We want the pressure at which B2PN (Pmm2) has an effective electron mass of 0.813 mₑ, to within 0.010 mₑ. To find it we run LDA in GPAW 26.7.0 at several settings. Keep in mind that the geometries were taken from a rev-vdW-DF2 relaxation done beforehand. The setup allows runs at 0, 0.5, 1 and 1.5 GPa and at nothing in between.

At 0 GPa the result is 0.654 mₑ. The first run sat at one end of the available range and came out too low, so only settings on one side remain. The next run uses 1 GPa and gives 0.813 mₑ. This is close enough to the target of 0.813 mₑ, and the search stops after two runs.